The goal is to find the share of Al replaced by Zn at which the density of AlGa (Aem2) comes to 4.1 g/cm³, give or take 0.1 g/cm³. The tool for this is PET-MAD-S 1.6, run in UPET 0.3.1. The calculations could be run only at 0, 25, 75 and 100 %.

The search begins at 25 %, which gives 4.7 g/cm³. Too high, then. One point alone does not reveal the direction, so the next run is at 75 %. It returns 5.9 g/cm³. The change went the wrong way. The next run reverses course to 0 %. It returns 4.1 g/cm³. That counts as a match for 4.1 g/cm³. The search stops after three runs.